The aim is to find which of 12 crystals that contain oxygen has a longitudinal speed of sound of 5.769 km/s, within 0.100 km/s. The longitudinal speed of sound is calculated for one candidate at a time with PBE in VASP 6.6.1.

Earlier calculations provide the volume per atom of all candidates. They are collected in the table below.

| candidate | structure | volume per atom (Å³) |
|---|---|---|
| ZrHf3O8 | C222 | 14.255 |
| BaPbSO6 | F-43m | 15.825 |
| Sc2TiSiO7 | Cm | 12.611 |
| HfGeO4 | P-42_1m | 11.224 |
| RbNaTa2O6 | P4/mmm | 13.031 |
| MgTiO3 | cubic perovskite | 11.287 |
| KHf2BiO6 | P4/mmm | 14.016 |
| CsRbNa2H4O4 | Cm | 18.581 |
| LuNbSi2O8 | I-4m2 | 11.028 |
| NiO | R-3m | 9.203 |
| CaSnSO2 | P4/mmm | 17.054 |
| SrCaSn2O6 | P4/mmm | 13.669 |

The candidates are crystals that contain oxygen. For such crystals that contain oxygen, earlier results link a larger volume per atom with a lower longitudinal speed of sound in most cases. The choice relies on this link.

For the first candidate, RbNaTa2O6, the longitudinal speed of sound comes out as 6.753 km/s. Since the value is above the target, a crystal with a larger volume per atom is chosen next. This is ZrHf3O8 (14.255 Å³), which gives 5.775 km/s. The value falls inside the tolerance. This is the crystal the search was for.